## Finding the share of Cd replaced by Zn that gives CdO (zinc blende) a chosen bulk modulus

The bulk modulus of CdO (zinc blende) is to be brought to 131 GPa, within 2 GPa, by choosing the share of Cd replaced by Zn. PBE calculations in Quantum ESPRESSO are used. Calculations are available only at 0, 25, 50, 75 and 100 %.

A first calculation at 25 % yields 100 GPa. This is too low. One run does not show which way to go. A second run is made at 50 %. It gives 109 GPa. The value moved toward the target but did not reach it. So 100 % is tried next. It gives 131 GPa. This is close enough to the target. The search took three runs in all.